Screening crystals of space group I-4m2 for a target heat capacity at 300 K

Which of 10 crystals of space group I-4m2 has a heat capacity at 300 K of 22.1 J/(K·mol of atoms), to within 0.2 J/(K·mol of atoms)? The heat capacity at 300 K is calculated with PET-OMAD-S in UPET 0.3.1, one candidate at a time.

The known mean atomic masses of the candidates are these.

| candidate | mean atomic mass (u) |
|---|---|
| Al2GaP3 | 36.10 |
| AlIn2Sb3 | 103.65 |
| Al3PN2 | 23.32 |
| Ga2InSbAs2 | 87.64 |
| Al2GaAs3 | 58.08 |
| Al2InSbAs2 | 73.40 |
| Ga3Sb2As | 87.94 |
| Al2GaN3 | 27.62 |
| GaIn2AsP2 | 72.71 |
| HfPdRuSi2 | 88.43 |

Among crystals of space group I-4m2, a higher mean atomic mass has mostly gone with a higher heat capacity at 300 K in earlier results, and this guides which candidate to try.

1. Take Al2GaN3 first. Its calculated heat capacity at 300 K is 16.3 J/(K·mol of atoms).
2. That is too low, so we turn to a crystal with a higher mean atomic mass: HfPdRuSi2, whose mean atomic mass is 88.43 u. It gives 22.2 J/(K·mol of atoms).

With this result we have found the crystal sought, and the search ends.